**Finding the pressure that gives SiGe5 (P3m1) a set maximum zone-centre phonon frequency without LO shift**

At which pressure does the maximum zone-centre phonon frequency without LO shift of SiGe5 (P3m1) reach 387.62 cm⁻¹, within 0.40 cm⁻¹? PET-OMat-S calculations in UPET 0.3.1 answer this. The available settings are 0, 0.5, 1 and 1.5 GPa, and no others.

A first calculation at 0 GPa yields 378.62 cm⁻¹.

With the starting setting at one end of the range giving too low a value, all remaining candidates lie on one side. Running 0.5 GPa gives 381.79 cm⁻¹.

The linear estimate from the last two runs is about 1.42 GPa, so the next run is at 1.5 GPa, the closest available setting: 387.52 cm⁻¹.

That meets the target 387.62 cm⁻¹ within the tolerance. Search complete after three runs.